This search runs through 14 crystals that contain arsenic to find a longitudinal speed of sound of 4.838 km/s, allowing 0.090 km/s. Calculations with PET-OMat-S in UPET are done for one crystal at a time. The candidates and their known mean atomic masses are listed here.

<table>
<tr><th>candidate</th><th>structure</th><th>mean atomic mass (u)</th></tr>
<tr><td>Ga2BSb2As</td><td>Imm2</td><td>78.1</td></tr>
<tr><td>MgMn6Al3As3</td><td>P-6m2</td><td>50.7</td></tr>
<tr><td>Al4GaSb2As3</td><td>R3m</td><td>64.6</td></tr>
<tr><td>InB2Sb2As</td><td>Imm2</td><td>75.8</td></tr>
<tr><td>In5As4P</td><td>R3m</td><td>90.5</td></tr>
<tr><td>ZnSnAs2</td><td>P3m1</td><td>83.5</td></tr>
<tr><td>LaYRh2As2</td><td>Pmm2</td><td>97.2</td></tr>
<tr><td>In3As2N</td><td>I-4m2</td><td>84.7</td></tr>
<tr><td>AlGa2SbAs2</td><td>I-4m2</td><td>73.0</td></tr>
<tr><td>HgAsSe2</td><td>R-3m</td><td>108.4</td></tr>
<tr><td>Ga5AsP3N</td><td>Imm2</td><td>53.0</td></tr>
<tr><td>In4Sb2AsP</td><td>Pmm2</td><td>101.1</td></tr>
<tr><td>In3AgAs2Te2</td><td>P-4m2</td><td>107.2</td></tr>
<tr><td>AlGa3InAs5</td><td>R3m</td><td>72.6</td></tr>
</table>

For crystals that contain arsenic, earlier results indicate that the longitudinal speed of sound is mostly lower where the mean atomic mass is higher. This serves as a guide.

For the first candidate, In4Sb2AsP, the calculated longitudinal speed of sound is 3.704 km/s.

This is too low, so a crystal with a lower mean atomic mass is next: InB2Sb2As, with 75.8 u. It gives 4.841 km/s.

The target was 4.838 km/s. This crystal meets it within the tolerance, so the search stops here.